# Adjusting the share of Ir replaced by Se to reach a required lattice parameter a of IrO2 (rutile)

The aim is to find the share of Ir replaced by Se that brings the lattice parameter a of IrO2 (rutile) to 4.5125 Å, with a tolerance of 0.0020 Å. Runs were done with PBEsol in the unnamed plane-wave code. It should be kept in mind that calculations are possible at 0, 6.25, 12.5 and 25 % and at no other settings.

At 0 %, a value of 4.4715 Å is obtained. The first run was made at an extreme of the available settings, and its result was too low. Only settings on one side therefore remain, so 12.5 % was tried next. This gave 4.4933 Å.

A linear estimate from the last two runs puts the target at about 23.5 %. The closest setting available, 25 %, was used and gives 4.5122 Å. That lies within the tolerance, and no further runs were needed.

The table below lists every run mentioned above, in the sequence in which the runs were made.

| share replaced (%) | a (Å) |
|---|---|
| 0 | 4.4715 |
| 12.5 | 4.4933 |
| 25 | 4.5122 |